Our question concerns Al2SbAs (Cm): what biaxial strain in the (100) plane brings its density to 3.79 g/cm³, give or take 0.01 g/cm³? To find out, we run PET-OMat-S calculations in UPET. The set of possible settings is fixed: runs can be made at -1.6, -0.8, 0, +0.8 and +1.6 %, but not at any other value.

As a starting point we take +0.8 %, and the result is 3.84 g/cm³. Our current result is too high, and we know that stretching a crystal usually lowers its density. This tells us which side of the range to search, and the next run, with +1.6 %, gives 3.80 g/cm³. This lies within the tolerance of the target, so the search ends here.